We want to find the thickness of a film with (001) faces at which MgCu4P2 (P4_2/mnm) has a mean nearest-neighbour distance of 2.3451 Å, give or take 0.0020 Å. To get there, we run MACE-MPA-0 in MACE 0.3.16. The runs are limited to 3.7, 5.6, 7.4 and 9.3 Å, with nothing in between.

Starting at 3.7 Å, we get 2.3068 Å. Here the first run already used the outermost setting and landed too low. With only one side left to try, we take 5.6 Å, and the result is 2.3247 Å. We're getting closer, but we need to go further. At 9.3 Å we get 2.3451 Å. This is close enough to 2.3451 Å, within the tolerance, so the search is done after three runs.